**Choosing the shear strain between [001] and [010] for Si5GeN8 (Cc) to reach a set band gap**

The target is a band gap of 5.575 eV for Si5GeN8 (Cc), to within 0.010 eV. Runs with HSE06@PBE in GPAW at different values of the shear strain between [001] and [010] are used to locate it. The geometries were taken from an earlier relaxation with PBEsol. The available settings for this search are 0, +2.25, +4.5 and +6.75 %, so the answer has to be taken from these alone.

The initial setting is 0 %, and it gives 5.648 eV.

With the first run at the extreme setting and its value too high, there is no room to move outward. The search proceeds with +4.5 % and obtains 5.601 eV.

Based on a linear estimate through the last two runs, the target should lie at about +7.0 %. At +6.75 %, the nearest available setting, the result is 5.540 eV.

The search ends without a setting inside the tolerance. The target of 5.575 eV falls between the results for +4.5 % and +6.75 %, which are adjacent among the available settings, yet both miss it. +4.5 % comes closest, with 5.601 eV. Interpolating linearly between the two gives an estimate of about +5.5 %.